For PtS2 (CdI2 type), we seek the number of layers at which the band gap equals 1.84 eV within 0.07 eV, using rev-vdW-DF2 calculations in CP2K. All geometries had been relaxed with PBE+D3(BJ) prior to the calculations reported here. For reference, the available settings are 1, 2, 3 and 5 layers, and no others.

We begin at 5 layers, which gives 0.31 eV. Since the first run already used the outermost setting and fell short, only one side of the range is left to try. With 2 layers, the value comes out at 0.78 eV. The target is still ahead in the same direction. A run at 1 layer gives 1.80 eV. This lies within the tolerance, so the search ends after three runs.